## Finding a crystal with a set formation energy among crystals of space group R3m

Goal: find among 12 crystals of space group R3m a crystal whose formation energy is -0.409 eV/atom, within 0.040 eV/atom. Each candidate was calculated separately with SevenNet-0+D3(BJ) in SevenNet.

Each candidate's mean atomic mass was available before the search:

```
candidate    mean atomic mass (u)
KNbO3                        36.0
GaInTe2                     109.9
Al2SeS                       41.2
GaInSe2                      85.6
GaInS2                       62.2
Zn5Cd2Te6S                   96.4
Zn2Cd2SeS3                   66.3
WS2                          82.7
Sb2As2Te5Se                 111.0
GaSbAs2                      85.3
ZnSiN2                       30.4
BiSbSe3                     113.5
```

Earlier results had shown that, for crystals of space group R3m, the mean atomic mass and formation energy mostly rise together, a higher mean atomic mass going with a higher formation energy. This informed the choice.

The first candidate was ZnSiN2, and its formation energy came out as -0.640 eV/atom.

This was too low, so a crystal with a higher mean atomic mass came next: KNbO3, whose mean atomic mass is 36.0 u. It gave -2.538 eV/atom.

This went the wrong way for KNbO3, contrary to the rule of thumb. Clearly the mean atomic mass did not account for everything, and the search continued. Since the result was too low, we chose BiSbSe3, with a higher mean atomic mass (113.5 u). Its result was -0.365 eV/atom.

Joining the last two results by a straight line gave a mean atomic mass of about 111.9 u. We took Sb2As2Te5Se, the nearest remaining candidate at 111.0 u, and got -0.115 eV/atom.

For Sb2As2Te5Se, the value moved away from the target, which showed that the mean atomic mass was not the only factor. We carried on with the search. Since the result was too high, we chose Zn5Cd2Te6S, with a lower mean atomic mass (96.4 u). Its result was -0.406 eV/atom.

This crystal met -0.409 eV/atom, which ended the search after five runs.